Target: a film height of 1.786 Å for CuF2 (single layer), within 0.006 Å. The setting to vary is the biaxial strain in its plane. All runs use PBEsol in GPAW. The search is limited to 0, +1, +2 and +4 %. Runs cannot be made at any other setting.

At +2 %, the first calculation gives 1.837 Å. Too high so far. To find the direction, the next run is at +1 %. The result is 1.864 Å.

A linear estimate from the last two runs points to about +3.9 %. The closest setting that can be used is +4 %. The result there is 1.784 Å. This lies within the tolerance. The search took three runs.